Here we look for a crystal among 11 crystals that contain fluorine with an effective electron mass of 0.34 mₑ, within 0.02 mₑ, calculating the effective electron mass with LDA in Elk 10.4.9 candidate by candidate. Each crystal structure had first been relaxed with PBEsol, and these calculations build on that. The table below lists the band gap of each candidate, taken from earlier calculations.

| candidate | structure | band gap (eV) |
|---|---|---|
| CsSrF3 | cubic perovskite | 6.1 |
| HfNF | half-Heusler | 3.8 |
| InF3 | ReO3 type | 3.6 |
| LiF | rock salt | 9.0 |
| CsCaF3 | cubic perovskite | 6.9 |
| RbBr2F | P4/mmm | 1.3 |
| CaF2 | fluorite | 7.1 |
| CsCdF3 | cubic perovskite | 3.1 |
| CsPbF3 | cubic perovskite | 2.6 |
| AlF3 | ReO3 type | 7.4 |
| YF3 | ReO3 type | 7.1 |

The choice here is guided by earlier results for crystals that contain fluorine, where a larger band gap has mostly come with a larger effective electron mass.

The first crystal calculated is CaF2. Its effective electron mass is 0.54 mₑ.

That is too high, so the next candidate has a smaller band gap: HfNF, with 3.8 eV. It gives 1.03 mₑ.

This does not follow the rule of thumb: HfNF moves away from the target. Other factors besides the band gap play a part, so more candidates are tried. To bring the value down, a crystal with a smaller band gap is needed. RbBr2F, with a band gap of 1.3 eV, gives 0.35 mₑ.

The result falls within the tolerance, so this crystal is the answer and no more candidates need checking.